### Searching among crystals that contain tin for a crystal with a chosen mean nearest-neighbour distance

This search looks among 11 crystals that contain tin for a mean nearest-neighbour distance of 2.625 Å within 0.040 Å. Each candidate is calculated in turn with rSCAN in GPAW.

Each candidate comes with a known mean atomic mass, listed here.

| candidate | structure | mean atomic mass (u) |
|---|---|---|
| SiSn | I-4m2 | 73.40 |
| Mg4SiSnO8 | F-43m | 26.57 |
| GeSn2 | fluorite | 103.35 |
| Cd4SiSnO8 | F-43m | 51.74 |
| SnC | zinc blende | 65.36 |
| PtSn2 | fluorite | 144.17 |
| TiSnBr6 | Fm-3m | 80.75 |
| PdSn2 | fluorite | 114.61 |
| LuCdSn | half-Heusler | 135.36 |
| GeSn | wurtzite | 95.67 |
| CuAgPdSn | Pmn2_1 | 99.14 |

The choice of candidates draws on earlier results for crystals that contain tin, in which those with a higher mean atomic mass mostly show a larger mean nearest-neighbour distance. A first calculation on CuAgPdSn yields 2.764 Å. Since the result is above the target, TiSnBr6 is chosen next for its lower mean atomic mass of 80.75 u. Its result is 2.565 Å. Joining the last two results by a straight line gives a mean atomic mass of about 86.29 u. GeSn, with 95.67 u, is nearest among those left and yields 2.647 Å. With this result the crystal that was looked for has been found.